Which of 15 crystals of space group R3m has a density of 4.490 g/cm³, within 0.200 g/cm³? The density is calculated with PET-MAD-S 1.6 in UPET, one candidate at a time.

The mean atomic mass of each candidate is known in advance, as the table shows:

```
candidate,mean atomic mass (u)
Al2InBP4,37.9
HgSnN2,86.8
Si7Ge4C3,37.4
Cs3RbLi2In2Cl12,57.7
Al3Ga2As3N2,47.3
In5AsP4,77.3
Re3MoTe4S4,107.8
Si4SnC5,29.1
Mg2AsBr,50.9
Si5Sn3Pb6,124.3
NbAuGeC,93.6
VWCS,69.7
Al2Ga2As3P,56.1
GaCuAsBr,72.0
ZrHf2AsC,107.0
```

In earlier results for crystals of space group R3m, those with a higher mean atomic mass mostly had a higher density. This rule shapes which candidate comes next.

The first candidate is Si7Ge4C3. Its density comes out at 3.844 g/cm³.

That is too low, so the next candidate should have a higher mean atomic mass. The choice is Al3Ga2As3N2, whose mean atomic mass is 47.3 u. It gives 4.463 g/cm³.

This crystal matches 4.490 g/cm³ closely enough. The search is over.